# Search for a given Young's modulus among crystals that contain molybdenum

The question was which of 9 crystals that contain molybdenum had a Young's modulus of 357.93 GPa, within 4.00 GPa. The Young's modulus was calculated for one candidate at a time with PET-OMat-S in UPET. Values of formation energy from earlier calculations were available for all candidates and are given below.

```
candidate   structure  formation energy (eV/atom)
W3MoN4         Pmn2_1                       −0.26
TiMoN2          P-3m1                       −1.01
TiTa2Co8Mo       P3m1                       −0.18
Ni2Mo            Immm                       −0.09
Co7W3Mo3          R3m                       −0.03
TiMo3            Cmmm                       −0.06
TaWMoP3            R3                       −0.65
W4MoSi7Ge3         Cm                       −0.22
TaW2Mo           Cmm2                       −0.06
```

Earlier results for crystals that contain molybdenum showed that those with a higher formation energy mostly had a lower Young's modulus, and this guided the choice of candidates.

For the first candidate, TaW2Mo, the result was 274.95 GPa.

The value lay below the target, so W4MoSi7Ge3, with a lower formation energy (−0.22 eV/atom), followed. It gave 350.81 GPa.

Taking a linear estimate through the two latest results, the target corresponded to a formation energy of about −0.24 eV/atom. W3MoN4 came nearest with −0.26 eV/atom and gave 359.80 GPa.

The crystal therefore met the requirement, and the search stopped here.